This page tracks a search: what strain along [001] under uniaxial stress brings the mean nearest-neighbour distance of Ni3CuSn2Bi (Cm) to 2.5675 Å, to within 0.0010 Å? The calculations use PET-OMat-S in UPET. We can run the calculations only at -2, -1, 0, +1 and +2 %.

We start at 0 % and get 2.5731 Å. The current value is too high. Physics tells us that stretching a crystal usually moves its atoms apart. On that basis we pick −1 % next and get 2.5682 Å. With this result inside the tolerance, the search is complete.